Finding the biaxial strain in the (010) plane that sets the mean nearest-neighbour distance of Ti4Al3Ga (Pmmm)

For Ti4Al3Ga (Pmmm), the biaxial strain in the (010) plane is changed until the mean nearest-neighbour distance is 2.7828 Å, within 0.0020 Å. All runs are done with MACE-MPA-0 in MACE 0.3.16. Only the values 0, +0.5, +1 and +1.5 % can be sampled in the calculations.

A first run at +1.5 % yields 2.7785 Å. Run one used the outermost setting, and the value came out too low. The remaining settings are all on one side. The search moved to +0.5 %. This run gave 2.7954 Å.

A setting between +0.5 % and +1.5 % is next, since the target lies between their results. At +1 %, the value is 2.7868 Å. No setting meets the target. The settings +1 % and +1.5 % are neighbours, and the target of 2.7828 Å lies between their results. Neither result is within the tolerance. The closest is +1 %, with 2.7868 Å. A straight line between the two results reaches the target at about +1.24 %.

For reference, every run is listed below in the order it was made.

| strain (%) | mean nearest-neighbour distance (Å) |
|---|---|
| 1.5 | 2.7785 |
| 0.5 | 2.7954 |
| 1 | 2.7868 |